## Search over share of Pd replaced by Pt for a target lattice parameter c in Pd2Ge (P-62m)

For Pd2Ge (P-62m), the share of Pd replaced by Pt was sought at which the lattice parameter c equalled 3.4506 Å to within 0.0030 Å. All runs used PET-OMAD-S in UPET 0.3.1. Only the settings 0, 16.7, 66.7, 83.3 and 100 % were available for runs.

The search started at 16.7 %, which gave 3.4123 Å. This was too low. With only one run, the direction was not yet known, so a second run was made at 83.3 %. It gave 3.4515 Å. The result met the target of 3.4506 Å within the tolerance, so no further runs were made.